The minimum direct gap of CsPbIBr2 (P4/mmm) as a function of biaxial strain in the (100) plane

Using PBE+D3 in CP2K, we look for the biaxial strain in the (100) plane at which CsPbIBr2 (P4/mmm) reaches a minimum direct gap of 1.325 eV, allowing a deviation of 0.004 eV. The calculations can only be run at the following settings: -0.8, 0, +0.8 and +1.6 %.

The first run, at 0 %, gives 1.358 eV.

Too high, then. To learn which way to go, a second run is made at −0.8 %, and it gives 1.326 eV. This result is close enough to the target of 1.325 eV, and the search stops after two runs.